Biaxial strain in the (100) plane as a means of setting the volume per atom of GaPt6Pb (P4/mmm)

At what biaxial strain in the (100) plane does the volume per atom of GaPt6Pb (P4/mmm) reach 16.513 Å³, within 0.006 Å³? We answer this with PET-OMat-S calculations in UPET. Runs are limited to 0, +0.5, +1 and +1.5 %, and no intermediate settings are available.

We begin at 0 %, which gives 16.476 Å³.

So far the value is too low. It is known that stretching a crystal usually gives it more volume. The search therefore moves to +0.5 %, which gives 16.515 Å³. The target value is thus reached within the tolerance, and the search ends at this point.